Band gap of Rb2PdCl6 (Fm-3m) as a function of thickness of a film with (111) faces

Rb2PdCl6 (Fm-3m): the thickness of a film with (111) faces that gives a band gap of 1.800 eV within 0.010 eV is sought. Each run uses r2SCAN in VASP 6.6.1. Only 5.7, 11.4, 17.1 and 22.8 Å are open for calculation.

Run 1: 17.1 Å, result 1.545 eV. Too low, and the direction is not yet known. Second run at 11.4 Å: 1.615 eV. Moving further in the same direction, to 5.7 Å: 1.797 eV. The target is met within tolerance after three runs. No further runs.